CaSe (rock salt): which share of Se replaced by Te gave the volume per atom we were after

We used UPET with PET-OMAD-S to work out which share of Se replaced by Te gave CaSe (rock salt) a volume per atom of 30.999 Å³, allowing 0.300 Å³ either way. Only the settings 0, 25, 50, 75 and 100 % are admissible for the calculations.

To begin with we ran at 75 %, and the result was 29.726 Å³.
The value was below the target, but a single point did not show the direction, so we tried 100 % next and got 31.130 Å³.
That landed within the tolerance, which ended the search.
For exactly 30.999 Å³, interpolating between the runs gave a setting of about 97.7 %.